## Selecting among crystals of space group Cm by band gap

Which of 10 crystals of space group Cm has a band gap of 2.69 eV, within 0.10 eV? The band gap is determined for one candidate at a time with VASP 6.6.1 using PBE. As a starting point, the formation energy of every candidate is available from earlier calculations, and these values are given in the following table.

```
candidate     formation energy (eV/atom)
Zn3CuO4                            -1.15
Ge11C                               0.21
BaMgCl2F2                          -2.96
TaNb2Sb3                           -0.09
ZnCdHg3Te4Se                       -0.29
Be3HgS4                            -0.70
Ti4SN4O                            -1.55
SiGe2Sn                             0.07
Y2GaBN4                            -0.85
Ba2SrTi3O9                         -3.14
```

Earlier results for crystals of space group Cm show that those with a higher formation energy mostly have a smaller band gap, and this trend guided the choice of candidates. The first candidate is Zn3CuO4, whose band gap comes out as 0.00 eV. Too low a result leads next to BaMgCl2F2, whose formation energy of -2.96 eV/atom is lower, and the calculation gives 5.26 eV. As the result exceeds the target, the search turns to a crystal with a higher formation energy, namely Ti4SN4O (-1.55 eV/atom), and obtains 1.78 eV. Taken together, the results obtained so far and the rule that guided the search place the desired crystal at a formation energy between -2.96 eV/atom and -1.55 eV/atom, yet none of the untried candidates falls within that window. The closest value came from Ti4SN4O, at 1.78 eV.